Which of 12 films that contain antimony has a net spin moment per atom of 0.355 μB, within 0.050 μB? Each candidate is calculated in turn. The calculations use PBE in VASP 6.6.1.

Each candidate already has a calculated mean nearest-neighbour distance. The values are as follows.

| candidate | crystal structure | film | mean nearest-neighbour distance (Å) |
|---|---|---|---|
| Fe2SnSb3(010) | – | 13 Å, Sn at the surface | 2.55 |
| MnBiSb3(110) | – | 8 Å, Bi at the surface | 2.74 |
| CoSbO4(100) | I-4m2 | 7.8 Å | 1.92 |
| Cr3GeSb2(10-10) | – | 10 Å, Ge at the surface | 2.62 |
| CaFe2SbP(101) | – | 7 Å, Sb at the surface | 2.41 |
| TiMnSb2(11-20) | P-3m1 | 4.0 Å | 2.71 |
| Mn2BiSb(11-20) | P-6m2 | 6.3 Å | 2.76 |
| MnSb3P(110) | – | 8 Å, P at the surface | 2.49 |
| MnSb(11-20) | NiAs type | 4.1 Å | 2.65 |
| Fe3Sb4As2(010) | – | 10 Å, As at the surface | 2.46 |
| Fe2Sb3P(010) | – | 13 Å, P at the surface | 2.41 |
| ErSb(001) | rock salt | 6.2 Å | 3.14 |

Earlier results for films that contain antimony show a trend. Those with a larger mean nearest-neighbour distance mostly have a larger net spin moment per atom. This guides the choice. The rule applies only to films that contain antimony. A first calculation for ErSb(001) gives 1.353 μB. This lies above the target. The search moves to a smaller mean nearest-neighbour distance. The candidate is Cr3GeSb2(10-10) (2.62 Å), and it gives 1.366 μB. Against the rule of thumb, Cr3GeSb2(10-10) moved the value away from the target. The mean nearest-neighbour distance does not settle everything. The search carries on. We're above the target, so we pick CoSbO4(100), whose mean nearest-neighbour distance of 1.92 Å is smaller. That gives 0.238 μB. The result is below the target. So a crystal with a larger mean nearest-neighbour distance comes next: CaFe2SbP(101), at 2.41 Å. It yields 0.388 μB. This crystal is the one sought. The search ends.